The search covers 14 crystals that contain titanium for a volume per atom of 11.00 Å³, within 0.20 Å³. Each candidate is run separately with PET-OMAD-S in UPET. The table gives the known mean atomic mass for every candidate.

```
candidate          mean atomic mass (u)
TiWO5 (Pmn2_1)                     44.5
Ti2TaPdSi4 (Pmmm)                  61.9
Hf2TiC3 (I4/mmm)                   73.5
HfTiW2O8 (Pmmm)                    60.2
TiSi3C4 (Cm)                       22.5
TiTa2W (C2/c)                     148.4
HfTiWC (P-6m2)                    105.6
TiNbAlC (P6_3mc)                   44.9
TiSn3O8 (I-42m)                    44.3
TiTaSi2 (Cmmm)                     71.2
HfTiN2 (P4/mmm)                    63.6
TiSnPb2O6 (Amm2)                   67.7
TiNbWSi6 (P2)                      54.8
Ti3WSi8 (Amm2)                     46.0
```

Earlier results for crystals that contain titanium show that a higher mean atomic mass mostly goes with a larger volume per atom, which guides the choice. HfTiW2O8 comes first. Its volume per atom is 11.32 Å³. To come down, the next choice is TiNbWSi6, whose mean atomic mass of 54.8 u is lower. It gives 13.79 Å³. Against the rule of thumb, TiNbWSi6 lands further from the target. The mean atomic mass alone does not decide the result, and the search continues. To come down, the next choice is TiSi3C4, whose mean atomic mass of 22.5 u is lower. It gives 10.15 Å³. The linear estimate from the last two results is a mean atomic mass of about 30.0 u. The closest remaining candidate is TiSn3O8, at 44.3 u: 11.02 Å³. The result meets the target of 11.00 Å³, which ends the search with this crystal.